**The pressure at which LiAlO2 (R-3m) attains a given density**

The question is at which pressure the density of LiAlO2 (R-3m) reaches 3.43 g/cm³, within 0.01 g/cm³. Calculations with PBE+D3 in SIESTA 5.4.2 answer it. Calculations are available only at 0, 3, 6 and 12 GPa.

A first calculation at 0 GPa gives 3.38 g/cm³.

It is known that pressure raises the density. As the current value is too low, the next run uses 6 GPa and gives 3.52 g/cm³.

By a linear estimate from the last two runs, the target lies at about 2.1 GPa. The nearest setting, 3 GPa, yields 3.45 g/cm³.

Neither 0 GPa nor 3 GPa, adjacent among the available settings, gives a result within the tolerance, although the target of 3.43 g/cm³ lies between them. The better of the two is 3 GPa, with 3.45 g/cm³. A straight line through both results meets the target at roughly 2.1 GPa.